Which of 12 films with (11-20) faces has a surface energy of 2.313 J/m², within 0.080 J/m²? The surface energy is calculated with r2SCAN in VASP, one candidate at a time. For each candidate, the mean nearest-neighbour distance is known from earlier work. The table collects these results.

```
candidate        crystal structure   film  mean nearest-neighbour distance (Å)
NbSiC2(11-20)                  R3m  9.6 Å                                1.907
TaNbC2(11-20)                P-6m2  3.7 Å                                2.053
Rb2PtC2(11-20)               P-3m1  8.2 Å                                2.089
MgSiN2(11-20)                 R-3m  5.7 Å                                1.831
YTeCl(11-20)                P6_3mc  6.4 Å                                2.727
NbVC(11-20)                   P3m1  4.5 Å                                2.018
AlGeP(11-20)                  P3m1  7.8 Å                                2.350
SrZrPI(11-20)                  R3m  6.0 Å                                2.777
Pb2TeS(11-20)                 R-3m  4.4 Å                                2.795
ZrHfSe4(11-20)                R-3m  7.4 Å                                2.640
BaAgAs(11-20)             P6_3/mmc  4.6 Å                                2.778
Co2NiSi6(11-20)              P-3m1  7.5 Å                                2.292
```

The choice follows a trend seen in earlier results for films with (11-20) faces. Those with a larger mean nearest-neighbour distance mostly have a lower surface energy.

1. The first candidate is Pb2TeS(11-20). Its surface energy comes out at 0.203 J/m².
2. Since the result is too low, NbVC(11-20) comes next. Its mean nearest-neighbour distance of 2.018 Å is smaller. The calculation gives 3.222 J/m².
3. A linear estimate from the last two results points to a mean nearest-neighbour distance near 2.252 Å. The closest remaining candidate is Co2NiSi6(11-20) (2.292 Å). Its result is 1.822 J/m².
4. From the last two results, a linear estimate gives a mean nearest-neighbour distance of about 2.196 Å. Among the remaining crystals, Rb2PtC2(11-20) is nearest, at 2.089 Å. The calculation gives 0.401 J/m².
5. Rb2PtC2(11-20) does not follow the rule of thumb. Its result is further from the target. Other factors besides the mean nearest-neighbour distance must matter. We go on. Since the result is too low, TaNbC2(11-20) comes next. Its mean nearest-neighbour distance of 2.053 Å is smaller. The calculation gives 2.283 J/m².

This meets the target of 2.313 J/m², so the search ends here.